Target: a bulk modulus of 94.0 GPa, within 5.0 GPa. Candidates: 13 crystals that contain silicon. Method: PET-OMat-S in UPET, one candidate per run.

For each candidate, the volume per atom from earlier calculations is as follows:

| candidate | structure | volume per atom (Å³) |
|---|---|---|
| TiMoSi2 | Pmm2 | 14.61 |
| PdIrSiGe | Pm | 15.51 |
| ZnNi2Si | Heusler | 11.50 |
| TiTaSiGe | Pmmn | 15.97 |
| Ni2SiGe | Pmn2_1 | 12.87 |
| La4MnFe3Si4 | I-42m | 20.45 |
| CdCo6Hg2Si3 | Cmmm | 12.99 |
| NbMoSi4 | Cmmm | 14.18 |
| HfSiGe | F222 | 17.09 |
| Li4SiGeSe6 | Cm | 24.05 |
| Ba2Pd4Si3P | P4mm | 20.21 |
| Nb3Co3SiGe2 | P-62m | 14.10 |
| WMoSi4 | Pmmn | 13.63 |

The choice draws on earlier results for crystals that contain silicon: there, a larger volume per atom usually comes with a lower bulk modulus. For Nb3Co3SiGe2, the first candidate, the bulk modulus comes out as 188.2 GPa. Since the result lies above the target, La4MnFe3Si4 comes next, with a larger volume per atom of 20.45 Å³. Its value is 64.7 GPa. A linear estimate gives a volume per atom of about 18.94 Å³ for the target. Among those left, Ba2Pd4Si3P with 20.21 Å³ is closest, and its value is 76.7 GPa. Since the result lies below the target, HfSiGe comes next, with a smaller volume per atom of 17.09 Å³. Its value is 123.7 GPa. After four runs, the search stops without a result. The results and the search rule place the wanted volume per atom between 17.09 Å³ and 20.21 Å³. None of the untried candidates lies in this interval. The nearest value came from Ba2Pd4Si3P: 76.7 GPa.